## Setting the mean nearest-neighbour distance of Rh (fcc) through the share of Rh replaced by Ni

At which share of Rh replaced by Ni does the mean nearest-neighbour distance of Rh (fcc) reach 2.68 Å, within 0.01 Å? We answer this with SevenNet-0 calculations in SevenNet. The choice of setting is limited to 0, 25, 50, 75 and 100 %.

The first run, at 0 %, gives 2.72 Å. The search started at an end of the range. That result is too high. The remaining settings all lie on one side. We run 50 % next and obtain 2.61 Å. A straight line through the last two runs reaches the target at about 18 %. The nearest available setting is 25 %. It gives 2.68 Å. That is close enough to 2.68 Å. No further runs are needed.